Mean nearest-neighbour distance of Ba3PbO (Pm-3m) as a function of share of Ba replaced by Sr

The question here is at which share of Ba replaced by Sr the mean nearest-neighbour distance of Ba3PbO (Pm-3m) comes within 0.01 Å of 2.85 Å. I answered it with r2SCAN calculations in VASP 6.6.1. I can only run the calculation at the following settings: 0, 33.3, 66.7 and 100 %.

At 33.3 %, the first run gives 2.92 Å.

Since the result is too high and one run cannot show the direction, I ran a second calculation at 66.7 %. The result is 2.86 Å.

With this result the search is finished, after two runs in total.